PBE calculations in VASP 6.6.1, one candidate at a time, seek a density of 2.133 g/cm³ (within 0.200 g/cm³) among 15 crystals that contain phosphorus.

The table gives the mean atomic mass, already known, for every candidate.

```
candidate           mean atomic mass (u)
ZnPtP2Te3 (P4/mmm)                   101
Cr3BP (Pm-3m)                         40
PdB3P (Pm-3m)                         34
W4P3 (Pm-3m)                         118
Li2P (P-6m2)                          15
AlIn2As2P (P6/mmm)                    73
Al4B3P (Cmmm)                         21
Al3BP2 (P1)                           26
LiP2 (P4/mmm)                         23
AlB3P4 (Amm2)                         23
BiP (WC type)                        120
Si4PI (P6/mmm)                        45
Ga4PN3 (P3m1)                         44
Al4P (P6/mmm)                         28
SbP3 (P-6m2)                          54
```

The choice is guided by earlier results for crystals that contain phosphorus: where the mean atomic mass is higher, the density is mostly higher as well. For AlIn2As2P, the first candidate, the density is 3.205 g/cm³. The result is too high, so SbP3 follows, with a lower mean atomic mass of 54 u. It yields 3.254 g/cm³. The result for SbP3 goes the wrong way, showing that mean atomic mass is not all that counts. The search continues. Since the value is too high, the search moves to a lower mean atomic mass: Ga4PN3 (44 u), giving 5.300 g/cm³. The result for Ga4PN3 moved away from the target, against the rule of thumb, so mean atomic mass is not all that counts. The search goes on. Since the value is too high, the search moves to a lower mean atomic mass: Li2P (15 u), giving 1.370 g/cm³. A linear estimate from the last two results places the target near a mean atomic mass of 21 u. The closest remaining candidate is Al4B3P, at 21 u, giving 2.257 g/cm³. The value falls inside the tolerance, so the search stops with this crystal.